Calculations at the MACE-MPA-0+D3(BJ) level with MACE were used to find the biaxial strain in the (0001) plane for which the volume per atom of GaInP2 (R3m) equals 23.396 Å³ to within 0.040 Å³. The search is limited to the values -0.75, 0, +0.75 and +1.5 %, at which calculations can be performed.

At 0 %, a value of 23.143 Å³ was obtained. The value obtained so far was too low. Since stretching a crystal usually gives it more volume, the search moved to +0.75 %, which gave 23.379 Å³. This is within the tolerance, and the search was therefore ended.